Determination of the biaxial strain in the (001) plane at which Ba3Zr2S7 (I4/mmm) reaches a target volume per atom

This search determines the biaxial strain in the (001) plane that brings the volume per atom of Ba3Zr2S7 (I4/mmm) to 26.5 Å³, within 0.1 Å³. Calculations use PBE and are performed in the unnamed code. Runs are available only at the following settings: -2.4, -1.6, -0.8 and 0 %.

Run 1, at -2.4 %: 26.1 Å³.

The current result is too low. It is known that stretching a crystal usually gives it more volume. Accordingly, -1.6 % is chosen next. Result: 26.4 Å³.

This meets the target within the tolerance, which concludes the search.